# The volume per atom of SrAl4 (I4/mmm) as a function of biaxial strain in the (100) plane

At which biaxial strain in the (100) plane does the volume per atom of SrAl4 (I4/mmm) reach 21.38 Å³, within 0.03 Å³? This is answered by calculations with LDA in GPAW 26.7.0. The setting can take only the values -0.8, 0, +0.8 and +1.6 %, and each run uses one of these.

Starting at +1.6 %, the calculation gives 21.55 Å³. So far the value is too high. It is known that stretching a crystal usually gives it more volume. The search therefore moves to +0.8 %, with the result 21.37 Å³. Since this value is within the tolerance, no further run is needed. In total, the search took two runs. If the runs are interpolated, the setting that gives exactly 21.38 Å³ is about +0.844 %.